Candidate by candidate, HSE06@PBE calculations in GPAW test 14 crystals that contain sodium for a minimum direct gap within 0.200 eV of 2.516 eV. A prior relaxation with PBE fixes the crystal structures used here.

The mean atomic mass of every candidate is already known, as the table below lists.

```
candidate           mean atomic mass (u)
CsNaF2 (P4/mmm)                       48
Na3Tl2Ag3Se4 (Cm)                     93
NaLiTa2Se6 (R3)                       87
Cs2NaYF6 (Fm-3m)                      49
NaYO2 (R-3m)                          36
Na6CdCl8 (Fm-3m)                      36
NaAlO2 (Fd-3m)                        20
Na2CdAu4S4 (Ibam)                     98
Na2ZnSe2 (P2_1/c)                     54
Na2TaNbO6 (P4/mmm)                    42
NaLiTa2O6 (R32)                       49
Cs2Na2PBr (P4mm)                      70
Na3BiSbCl9 (P3m1)                     51
K2Na3Ag3Se4 (Cm)                      66
```

Earlier data on crystals that contain sodium suggest that the mean atomic mass and the minimum direct gap move apart: a higher mean atomic mass mostly comes with a smaller minimum direct gap. The choice of candidates follows this. First up is Cs2NaYF6, yielding 9.036 eV. That is too high, so we pick a crystal with a higher mean atomic mass: Na3Tl2Ag3Se4, with 93 u. It gives 1.657 eV. A linear estimate from the last two results points to a mean atomic mass near 88 u. The closest candidate left is NaLiTa2Se6, at 87 u, which yields 1.413 eV. The value for NaLiTa2Se6 moves the wrong way. Other factors besides the mean atomic mass are at work, so we keep searching. Since the value lies below the target, we choose Cs2Na2PBr for its lower mean atomic mass, 70 u. Its result is 1.042 eV. Here the rule of thumb fails: Cs2Na2PBr lands further from the target, and the mean atomic mass proves only a rough guide. The search continues. To raise the value, we try Na2ZnSe2, with a mean atomic mass of 54 u, which is lower. It returns 2.565 eV. This is the crystal the search is after, found after five runs.